Among 11 crystals of space group I-4, the search is for one with a minimum direct gap of 2.140 eV within 0.200 eV, using PBEsol calculations in Quantum ESPRESSO, one candidate at a time. Each candidate's volume per atom, known from earlier calculations, appears in the following table.

| candidate | volume per atom (Å³) |
|---|---|
| BPO4 | 10.654 |
| LiLaW2Se8 | 26.331 |
| LiGeBSe4 | 22.061 |
| SiSnPb2P4 | 23.832 |
| ZrTiS4 | 26.351 |
| YGa2InN4 | 13.777 |
| LiGePO4 | 13.495 |
| SiGeSn2O8 | 10.085 |
| GaInCu2Te4 | 28.205 |
| Ca2SiSnP4 | 23.196 |
| MgSO4 | 17.285 |

Among crystals of space group I-4, a larger volume per atom has mostly gone with a smaller minimum direct gap in earlier results. The choice of candidates follows this trend. The search opens with MgSO4, which gives 5.692 eV. Too high. Next comes GaInCu2Te4, whose volume per atom is larger, at 28.205 Å³, and its result is 0.203 eV. The last two results, joined by a straight line, point to a volume per atom near 24.351 Å³. Next is SiSnPb2P4, whose volume per atom of 23.832 Å³ is closest, and it gives 0.554 eV. With the result too low, LiGeBSe4 is chosen for its smaller volume per atom of 22.061 Å³. It yields 2.134 eV. This crystal is the one the search was looking for, found after four runs.